For ZrPI (P3m1), the aim is an energy above the bulk of 0.45 J/m², within 0.01 J/m², and the number of layers needed for it is sought through calculations with LDA in the unnamed code. Runs could be performed at 1, 2, 3 and 4 layers and at no other settings.

To begin with, a run at 1 layer gives 0.31 J/m². With the first run placed at the extreme end of the range and its result too low, the search could only move in one direction. 3 layers was therefore tried next, giving 0.45 J/m². The result falls within the tolerance, which concluded the search.